The target is a density of 8.688 g/cm³ for W3MoSe6S2 (Pm), with a tolerance of 0.010 g/cm³. The strain along [010] under uniaxial stress is varied, and each setting is calculated with GFN1-xTB in tblite 0.8.0. Only the values -1.5, 0, +1.5 and +3 % can be sampled in the calculations.

A first run at 0 % yields 8.869 g/cm³. The value so far is too high. We know that stretching a crystal usually lowers its density. The next run therefore used +1.5 %. It gave 8.773 g/cm³. A linear estimate from the last two runs puts the target near +2.8 %. The closest setting is +3 %. It gives 8.682 g/cm³. This value is close enough to the target. The search is complete after three runs.